# Volume per atom of GaSb (zinc blende) as a function of share of Ga replaced by Al

The target is a volume per atom of 28.598 Å³ for GaSb (zinc blende), within 0.040 Å³. To find the share of Ga replaced by Al that gives it, runs with PBEsol in VASP were made. At present, runs can be set up at 0, 25, 50, 75 and 100 % only.

A first run at 100 % results in 29.343 Å³. Because the opening run already used the outermost setting and came out too high, the search could move in one direction only. The next run used 50 %, with the result 28.952 Å³. The last two runs, joined by a straight line, point to about 5 %. Taking the nearest setting, 0 %, gives 28.571 Å³. This lies within the tolerance, and the search ends here.